TaP (I4_1md): vary strain along [001] under uniaxial stress until the uniaxial stress is 2.368 GPa (tolerance 0.400 GPa). Calculated with PBEsol using the unnamed code. Runs are available only at -2, -1, +1 and +2 %.

At -2 %: -4.558 GPa.

Because more stretching needs more tensile stress, a value that is too low calls for a step toward +1 %. Run at +1 %: 2.147 GPa. The result is close enough to 2.368 GPa. Search ends.